**Which of the crystals that contain gallium has the wanted density**

The task is to find which of 11 crystals that contain gallium has a density of 4.668 g/cm³, to within 0.090 g/cm³. We work through the candidates one by one. The calculations use PBE in VASP. Below is the known mean atomic mass for each candidate.

| candidate | mean atomic mass (u) |
|---|---|
| Ga2BAs3 (P2_1) | 62.5 |
| Ga3AsN2 (I-4m2) | 52.0 |
| Ga3BiO4 (P4/mmm) | 60.3 |
| Ga6H (R3) | 59.9 |
| Ga2SeS3 (P-4m2) | 52.4 |
| Ga3H5 (P6/mmm) | 26.8 |
| Ga3AlAs4 (P-4m2) | 67.0 |
| Ga3N4 (P-43m) | 37.9 |
| GaSe3 (Fm-3m) | 76.7 |
| Ga3BSb2 (P4/mmm) | 77.2 |
| ZnGaSiH (P3m1) | 41.0 |

I used a trend from earlier results for crystals that contain gallium. In these, a higher mean atomic mass mostly comes with a higher density.

For Ga3BiO4, the first candidate, we get 6.808 g/cm³. That value is too high. We move to a lower mean atomic mass and take Ga3H5, whose mean atomic mass is 26.8 u. The result is 3.684 g/cm³. We draw a straight line through the last two results. It meets the target at a mean atomic mass of about 37.4 u. The nearest remaining crystal is Ga3N4 (37.9 u). Its result is 4.616 g/cm³. That matches the target of 4.668 g/cm³ within the tolerance. The search ends with this crystal.